Question: which of 12 films that contain vanadium has a work function of 4.974 eV, within 0.060 eV? The work function is calculated for one candidate at a time, with PBEsol in VASP 6.6.1.

Each candidate already has a calculated mean nearest-neighbour distance. These are:

| candidate | crystal structure | film | mean nearest-neighbour distance (Å) |
|---|---|---|---|
| TaVN2(100) | Imm2 | 5.7 Å | 2.014 |
| VMnAs(100) | P4/nmm | 7.1 Å | 2.435 |
| Zr2VN3(010) | Immm | 8.9 Å | 2.132 |
| ZrVNi4(100) | C2/m | 7.8 Å | 2.455 |
| TiVCN(110) | P4/mmm | 6.2 Å | 2.018 |
| VNi2(110) | Immm | 8.1 Å | 2.408 |
| ZrVWC2(11-20) | R3m | 9.3 Å | 2.057 |
| V4GaS8(001) | F-43m | 9.6 Å | 2.262 |
| NbVN2(100) | Imm2 | 7.1 Å | 2.042 |
| NbVCN(11-20) | P3m1 | 7.2 Å | 2.009 |
| VCoSi(110) | half-Heusler | 11.4 Å | 2.272 |
| VWC2(001) | – | 8 Å, W at the surface | 2.023 |

Earlier results for films that contain vanadium show that those with a larger mean nearest-neighbour distance mostly have a larger work function. This guides the choice.

Beginning with ZrVWC2(11-20) gives 3.551 eV.

To bring the value up, VNi2(110) is chosen (mean nearest-neighbour distance 2.408 Å, larger). Result: 4.987 eV.

Match found. The search ends with this crystal.